Goal for TiVSi4 (Amm2): find the biaxial strain in the (010) plane that gives a mean nearest-neighbour distance of 2.466 Å, to within 0.001 Å. Runs are done in UPET at the PET-OMat-S level. The available settings are -2.4, -1.2, 0, +1.2 and +2.4 %, and no others can be run.

Beginning with −1.2 %, the value comes out at 2.472 Å. So far the value is too high. Known from physics: stretching a crystal usually moves its atoms apart. Next run uses −2.4 % and gives 2.466 Å. Target reached, and the search ends after two runs.